We want a crystal with a minimum direct gap of 1.659 eV, within 0.100 eV, from a list of 13 crystals that contain hafnium. Method: LDA, program: GPAW 26.7.0, one candidate per run. The table below gives the formation energy of each candidate, taken from earlier calculations.

| candidate | structure | formation energy (eV/atom) |
|---|---|---|
| HfTiO4 | Cmmm | -3.57 |
| HfSi5N8 | I-4 | -1.29 |
| Ba2HfTiO6 | P4/mmm | -3.59 |
| HfSnO4 | P-4m2 | -2.88 |
| BaCaHf2O6 | Amm2 | -3.64 |
| HfSiGeSnO8 | P-1 | -2.63 |
| HfPtS4 | P2/m | -1.03 |
| HfNiSn | half-Heusler | -0.73 |
| SrHfO3 | I4/mcm | -3.72 |
| Ba2HfTiO6 | Fm-3m | -3.60 |
| Ba2HfTiO6 | Amm2 | -3.59 |
| ZrHf2Ge3O9 | P4/mmm | -2.38 |
| ZrHfO4 | Pmmn | -3.87 |

Earlier work on crystals that contain hafnium suggests a rule of thumb: where the formation energy is higher, the minimum direct gap is mostly smaller. We follow it here.

The first run is HfSiGeSnO8, giving 2.290 eV.

The last result is above the target, so the search moves to a higher formation energy. ZrHf2Ge3O9, with -2.38 eV/atom, gives 1.673 eV.

This is the crystal we were looking for, found after two runs.